Here the target is a minimum direct gap of 0.86 eV, within 0.08 eV. There are 9 films that contain antimony to choose from. We work through them one at a time with r2SCAN+D3(BJ) in the unnamed code.

The table shows the mean nearest-neighbour distance for every candidate, taken from earlier calculations.

```
candidate          crystal structure                    film  mean nearest-neighbour distance (Å)
Si6Sb2N4O3(010)                    –  8 Å, Sb at the surface                                1.749
LiSbO3(11-20)                    R-3                   5.2 Å                                1.931
SrCaSbI(110)                  P4/mmm                  13.2 Å                                3.184
Ga3Sb2P(010)                    Imm2                  18.7 Å                                2.451
Li9Bi2Sb(001)                   Immm                   7.0 Å                                2.719
LaSbO4(001)                     Pbcn                   7.7 Å                                2.002
Al2SbP(11-20)                    R3m                  18.5 Å                                2.428
GaHgSbTe(11-20)                  R3m                   6.6 Å                                2.653
In6SbAs2P3(10-10)               P31m                  13.0 Å                                2.568
```

Earlier results for films that contain antimony show a pattern. Those with a larger mean nearest-neighbour distance mostly have a smaller minimum direct gap. This guides our choice.

We begin with Si6Sb2N4O3(010). It gives 1.73 eV.

This is above the target. Next comes LaSbO4(001), whose mean nearest-neighbour distance is larger: 2.002 Å. It gives 2.84 eV.

So LaSbO4(001) moved us away from the target. The rule of thumb fails here, and the mean nearest-neighbour distance is not the whole story. The search goes on. A larger mean nearest-neighbour distance should bring the value down. So we try SrCaSbI(110), at 3.184 Å. The result is 0.71 eV.

Too low. The next candidate should have a smaller mean nearest-neighbour distance. We take Li9Bi2Sb(001) (2.719 Å), which gives 0.81 eV.

The search ends here. This crystal is the one.